The aim was to find the strain along [001] under uniaxial stress at which the transverse strain of Mn2ZnO4 (I4_1/amd) reached 0.703 %, within 0.070 %. This was done with PET-OMat-S calculations in UPET. Runs were possible at -2.4, -1.2, +1.2 and +2.4 % and at no intermediate or further settings.

At +2.4 %, the first run gave -0.621 %. Because a crystal that is stretched in one direction usually shrinks across it, and the value obtained so far was too low, the appropriate next setting was +1.2 %. It gave -0.332 %.

Drawing a straight line through the last two results placed the target near -3.1 %. The closest setting available was -2.4 %, and it gave 0.679 %. The search was therefore finished, having reached 0.703 % within the tolerance.